Finding the pressure that gives Ti2NbMoN4 (P4/mmm) a chosen density

The target is a density of 7.167 g/cm³ for Ti2NbMoN4 (P4/mmm), with a tolerance of 0.010 g/cm³. Runs with PET-OMat-S in UPET are made at different values of the pressure until it is met. Runs can be carried out at 0, 2, 4, 6 and 8 GPa, and at no other setting.

The first setting tried is 4 GPa. It gives 7.063 g/cm³. So far the value is too low. The relevant fact is that pressure raises the density. Accordingly, 8 GPa is tried next. Its result is 7.163 g/cm³. With 7.163 g/cm³ at 8 GPa, the target is met. The search ended after two runs.